Finding the biaxial strain in the (0001) plane that gives TiSe2 (CdI2 type) a set Fermi velocity

The task was to find the biaxial strain in the (0001) plane that brought the Fermi velocity of TiSe2 (CdI2 type) to 4.09 ×10⁵ m/s, within 0.02 ×10⁵ m/s. Calculations were done with LDA in FLEUR. Before these calculations, the crystal structures were relaxed with PBE+D3(BJ). Runs were possible only at -1, -0.5, 0, +0.5 and +1 %.

The first run, at -1 %, gave 4.46 ×10⁵ m/s.

Because the first run, at an extreme setting, already gave a value that was too high, the search could only move in one direction. -0.5 % came next and gave 4.36 ×10⁵ m/s.

Following a straight line through the previous two runs to about +0.85 %, we ran at the nearest setting, +1 %, and obtained 4.04 ×10⁵ m/s.

The results at -0.5 % and +1 % bracketed the target. A run at +0.5 %, between the two, gave 4.16 ×10⁵ m/s.

No setting met the tolerance. The target of 4.09 ×10⁵ m/s lay between the results for +0.5 % and +1 %, which are neighbouring settings, but neither was close enough. The closest was +1 %, at 4.04 ×10⁵ m/s, and a straight line between the two results reached the target at about +0.79 %.